Task: find the biaxial strain in the (001) plane at which Mg3Hf2O7 (Cmc2_1) has a density of 6.338 g/cm³, within 0.020 g/cm³. The runs use MACE-MPA-0 in MACE. The choice of setting is limited to 0, +1.5, +3 and +4.5 %.

The calculation at +4.5 % comes first. It gives 6.128 g/cm³.

At this point the value is too low. The next setting follows from a known fact: stretching a crystal usually lowers its density. So we take +1.5 %. This gives 6.327 g/cm³.

The result is close enough to 6.338 g/cm³. The search ends after two runs.